## Finding the pressure that gives Si5Ge (P2/m) a chosen maximum zone-centre phonon frequency without LO shift

The aim is to set the pressure so that Si5Ge (P2/m) reaches a maximum zone-centre phonon frequency without LO shift of 537.56 cm⁻¹, to within 1.00 cm⁻¹. Calculations with Tersoff in LAMMPS are used for this. Bear in mind that the runs are limited to 0, 1, 2 and 3 GPa.

At 0 GPa, the starting point, the value is 529.92 cm⁻¹. The first setting was the outermost one available. Its value was too low. So the remaining choices all lie on one side. We try 1 GPa next and obtain 537.42 cm⁻¹. This meets the target of 537.56 cm⁻¹. We stop here.